## A crystal with a chosen transverse speed of sound among crystals that contain sulfur

The task is to find which of 8 crystals that contain sulfur has a transverse speed of sound of 2.192 km/s, within 0.020 km/s. The transverse speed of sound is calculated for one candidate at a time, with r2SCAN+D3(BJ)-ATM in the unnamed plane-wave code.

The volume per atom of every candidate is known from earlier calculations. It is listed below.

| candidate | volume per atom (Å³) |
|---|---|
| MgZnSeS (P3m1) | 22.520 |
| Mg3Zn2CdSe3S3 (P31m) | 23.407 |
| Mg3ZnCd2Se3S3 (P31m) | 24.377 |
| La3Te2S (I4/mmm) | 31.066 |
| Mg2SeS (P-4m2) | 24.123 |
| In2SeS (Pmn2_1) | 25.512 |
| Zn2SeS (P-4m2) | 20.866 |
| MgCdSeS (P3m1) | 25.404 |

Among crystals that contain sulfur, a larger volume per atom mostly goes with a lower transverse speed of sound. Earlier results show this. The choice of candidate follows from it.

Mg2SeS is calculated first. Its transverse speed of sound is 2.635 km/s. Too high. The next pick is La3Te2S, whose volume per atom is larger, at 31.066 Å³. The result is 2.188 km/s. It matches the target of 2.192 km/s. The search stops after two runs.